Density of ZnCdSiGeO6 (R3) as a function of strain along [0001] under uniaxial stress

For ZnCdSiGeO6 (R3), the strain along [0001] under uniaxial stress is adjusted until the calculated density lies within 0.01 g/cm³ of 6.04 g/cm³. All runs use PBEsol in VASP. Runs can be performed at 0, +1, +2 and +3 %, and at no other setting.

A first calculation at 0 % returns 6.08 g/cm³.
The current result is too high, and stretching a crystal usually lowers its density. The search therefore moves to +2 %. Result: 6.00 g/cm³.
Assuming a straight line through the last two results, the target lies near +1.0 %. The run is made at the closest available setting, +1 %, and gives 6.04 g/cm³.
The result lies within the tolerance, so the search ends here.

All runs described above are listed below in the order in which they were made.

| strain (%) | density (g/cm³) |
|---|---|
| 0 | 6.08 |
| 2 | 6.00 |
| 1 | 6.04 |